For MgCdTe2 (P3m1), we seek the biaxial strain in the (0001) plane that yields a strain normal to the plane of −0.59 % to within 0.10 %, by means of PBEsol calculations in VASP 6.6.1. The settings considered here are limited to -1.5, -0.75, +0.75 and +1.5 %.

At −0.75 %, the first run returns 0.64 %. The present value is too high. Because a crystal that is stretched in a plane usually gets thinner across it, the appropriate next setting is +1.5 %, and this yields −1.26 %. A straight line through the last two runs reaches the target at approximately +0.71 %. The nearest available setting, +0.75 %, gives −0.63 %. The result agrees with −0.59 % to within the tolerance, so the search ends here, after three runs in total.